Searching crystals of space group Pm-3m for a chosen mean nearest-neighbour distance

The task is to find which of 9 crystals of space group Pm-3m has a mean nearest-neighbour distance of 2.5368 Å, to within 0.0200 Å. Calculations with PBE+D3(BJ) in GPAW 26.7.0 give the mean nearest-neighbour distance of one candidate at a time.

For every candidate, the mean atomic mass is available beforehand and appears in the table below.

| candidate | mean atomic mass (u) |
|---|---|
| Ca3PbO | 68.7 |
| As | 74.9 |
| Sr3PbO | 97.2 |
| Ba3PbO | 127.0 |
| Bi | 209.0 |
| Na4ClF3 | 23.1 |
| S | 32.1 |
| Sn | 118.7 |
| Se | 79.0 |

Earlier results indicate that, within crystals of space group Pm-3m, the mean nearest-neighbour distance is mostly larger where the mean atomic mass is higher. This trend guides the selection. The first candidate is Se, and its mean nearest-neighbour distance is 2.7887 Å. The value lies above the target, and Na4ClF3, with a lower mean atomic mass of 23.1 u, comes next. The calculation yields 2.4784 Å. A straight line through the last two results puts the target at a mean atomic mass of about 33.6 u. Of the candidates left, S comes nearest with 32.1 u, and it gives 2.5502 Å. This meets the target of 2.5368 Å, so this crystal is the one sought.